Locating the biaxial strain in the (0001) plane at which LiAlO2 (R-3m) reaches a target mean nearest-neighbour distance

LiAlO2 (R-3m): the biaxial strain in the (0001) plane is sought at which the mean nearest-neighbour distance equals 1.9816 Å within 0.0030 Å. Runs use PBEsol+D3 in SIESTA. The available settings are limited to -2.4, -1.2, 0, +1.2 and +2.4 %.

At 0 % the result is 1.9561 Å.

The last result was too low. Given that stretching a crystal usually moves its atoms apart, +1.2 % is chosen next. It yields 1.9694 Å.

By a linear estimate the target lies at about +2.3 %. The next run is at the nearest available setting, +2.4 %: 1.9828 Å.

This meets the target of 1.9816 Å within tolerance, so no further runs are needed.